The question for this entry: at which pressure does the mean nearest-neighbour distance of CoPtW2 (Pmm2) reach 2.6629 Å, within 0.0010 Å? We answer it with r2SCAN calculations in VASP 6.6.1. Runs are possible only at 0, 2, 4 and 8 GPa.

At 2 GPa the result is 2.6783 Å. The current result is too high. It helps to recall that pressure usually brings the atoms closer together. Following that, we moved to 4 GPa, with a result of 2.6730 Å. The linear estimate from the two latest results is about 7.8 GPa. At 8 GPa, the nearest available setting, the result is 2.6629 Å. That meets the target: at 8 GPa the result is 2.6629 Å, after three runs in total.